Among 10 crystals of four elements, we looked for a crystal whose effective electron mass came to 2.100 mₑ, to within 0.020 mₑ, running PBE in VASP for one candidate at a time.

Earlier calculations had already given us the band gap of all the candidates. They are listed here.

<table>
<tr><th>candidate</th><th>band gap (eV)</th></tr>
<tr><td>LaGa2BiO6 (R32)</td><td>2.38</td></tr>
<tr><td>Zn2CdSeS2 (P3m1)</td><td>0.54</td></tr>
<tr><td>Ga7Sb3AsP3 (R3)</td><td>0.42</td></tr>
<tr><td>SrLi2Ta2O7 (I4/mmm)</td><td>2.19</td></tr>
<tr><td>BaZr2SnO6 (Cmcm)</td><td>2.55</td></tr>
<tr><td>LiPC2O6 (R32)</td><td>2.75</td></tr>
<tr><td>Mg2Cd3HgTe6 (Cm)</td><td>0.78</td></tr>
<tr><td>Sc2GeSe3S (Imm2)</td><td>0.49</td></tr>
<tr><td>CaTiSeO2 (P4/mmm)</td><td>0.79</td></tr>
<tr><td>LaGa2BO6 (R32)</td><td>1.17</td></tr>
</table>

Among crystals of four elements, earlier results showed a larger band gap mostly going with a larger effective electron mass, and that guided which candidate we picked. Our first calculation was for CaTiSeO2 and gave an effective electron mass of 0.454 mₑ. The value was too low. Next came LiPC2O6, a crystal with a larger band gap (2.75 eV), and it gave 2.101 mₑ. So this was the crystal we had been looking for.